For TiNbN2 (P-6m2), the strain along [0001] under uniaxial stress is sought at which the Fermi velocity equals 3.470 ×10⁵ m/s within a tolerance of 0.008 ×10⁵ m/s. The Fermi velocity is calculated with optB88-vdW using CP2K. Calculations are available only at 0, +1, +2 and +3 %.

The search begins at +3 %, where the result is 3.395 ×10⁵ m/s.

A value that is too low at the very edge of the range leaves only one direction open. Accordingly, +2 % is tried next, with a result of 3.447 ×10⁵ m/s.

The change was in the right direction, though insufficient. Continuing further, a run at +1 % gives 3.487 ×10⁵ m/s.

Although 3.470 ×10⁵ m/s lies between the results for +1 % and +2 %, which are adjacent among the available settings, both results lie outside the tolerance. The best available setting is therefore +1 %, with 3.487 ×10⁵ m/s. Linear interpolation between the two gives approximately +1.4 % as the point where the target would be met.